**The density of Sn3Se5S (R3) as a function of biaxial strain in the (0001) plane**

For Sn3Se5S (R3), we seek the biaxial strain in the (0001) plane at which the density equals 5.710 g/cm³ within 0.006 g/cm³, using PBE+D3(BJ) calculations in VASP. For reference, the available settings are -1.5, -0.75, 0, +0.75 and +1.5 %, and no others.

Starting at -0.75 %, the calculation gives 5.802 g/cm³.

The value so far is too high. Since stretching a crystal usually lowers its density, the next run moves to +0.75 %, which gives 5.724 g/cm³.

Continuing in the same direction, the next run is at +1.5 %, with a result of 5.694 g/cm³.

No setting meets the target of 5.710 g/cm³. The neighbouring settings +0.75 % and +1.5 % give results on either side of it, and both fall outside the tolerance. Of these, +0.75 % comes closest at 5.724 g/cm³. Interpolating linearly, the target would be reached at about +1.10 %.